# Screening crystals that contain tantalum by density of states near the Fermi level

Using VASP 6.6.1 with PBEsol, candidates from 12 crystals that contain tantalum are calculated one by one until the density of states near the Fermi level matches 1.1 states/eV per atom within 0.1 states/eV per atom.

From earlier calculations, the mean nearest-neighbour distance is already known for each candidate:

| candidate | mean nearest-neighbour distance (Å) |
|---|---|
| TaGe (I-4m2) | 2.5768 |
| ZrTaSiGe (Pm) | 2.5858 |
| TaNb4N5 (Amm2) | 2.2118 |
| TaWMoP3 (P3m1) | 2.4570 |
| TaB (rock salt) | 2.2817 |
| TaW (P2_1/m) | 2.7541 |
| Zr3Ta2Al (R32) | 2.9932 |
| K2TaBr6 (Fm-3m) | 2.7922 |
| TaNb2WC2 (P3m1) | 2.1556 |
| TiTaW2 (Cmm2) | 2.7174 |
| HfTaSi2 (R-3m) | 2.5797 |
| TiTaCuRu (P4mm) | 2.6266 |

Earlier results for crystals that contain tantalum show that those with a larger mean nearest-neighbour distance mostly have a higher density of states near the Fermi level, and this guides the choice.

Starting with TaWMoP3, the result is 0.4 states/eV per atom. Since the result is too low, we pick a crystal with a larger mean nearest-neighbour distance, namely Zr3Ta2Al (2.9932 Å), and get 1.1 states/eV per atom. The search among the candidates therefore ends with this crystal, whose result lies within the tolerance.